Runs in DFTB+ with non-SCC DFTB are used to find the strain along [11-20] under uniaxial stress at which the uniaxial stress of SiO2 (P6_422) comes to 1.24 GPa, to within 0.10 GPa. The choice is restricted to -1, -0.5, +0.5 and +1 %.

Starting at -1 %, the value comes out at -1.22 GPa. -0.5 % is tried next because the value so far is too low and more stretching needs more tensile stress. The result is -0.62 GPa.

A straight line through the last two runs reaches the target at about +1.05 %. The nearest available setting, +1 %, gives 1.25 GPa. The result is within the tolerance. The search is complete after three runs.

Summary of every run, earliest first.

| strain (%) | uniaxial stress (GPa) |
|---|---|
| -1 | -1.22 |
| -0.5 | -0.62 |
| 1 | 1.25 |